The aim is to find, among 16 crystals of space group C2/m, one with a band gap of 1.920 eV, within 0.200 eV. Candidates are calculated one after the other with PBEsol in Quantum ESPRESSO.

Each candidate has a mean nearest-neighbour distance from earlier calculations. These are listed below.

| candidate | mean nearest-neighbour distance (Å) |
|---|---|
| Rb2WO4 | 2.0770 |
| Ti2V2CN | 2.0058 |
| CrFeB8 | 1.7743 |
| Au3Pt | 2.8281 |
| MoP2 | 2.3796 |
| V2CoSe4 | 2.3930 |
| Ti2CuMo9 | 2.6488 |
| MoPb2O5 | 1.9709 |
| Y6ScGaN8 | 2.3361 |
| TaAlO4 | 1.8684 |
| Y2ScAg3O6 | 2.0859 |
| RbCu3S2 | 2.4219 |
| Cd3Os4Si3 | 2.5145 |
| Li2CrCoO4 | 1.9601 |
| BaCO3 | 1.5683 |
| YScIn2N4 | 2.2897 |

For crystals of space group C2/m, earlier results link a larger mean nearest-neighbour distance to a smaller band gap in most cases. Candidates are chosen with this in mind.

1. Run 1: Cd3Os4Si3, with a band gap of 0.000 eV.
2. The result falls short of the target. Next comes Y2ScAg3O6, whose mean nearest-neighbour distance is smaller at 2.0859 Å. Result: 2.408 eV.
3. The value is too high. The candidate Y6ScGaN8 has a larger mean nearest-neighbour distance, 2.3361 Å, and its result is 0.256 eV.
4. Too low. A crystal with a smaller mean nearest-neighbour distance is chosen, YScIn2N4 (2.2897 Å), and gives 1.867 eV.

The crystal meets the criterion, so no further candidate is needed. Total: four runs.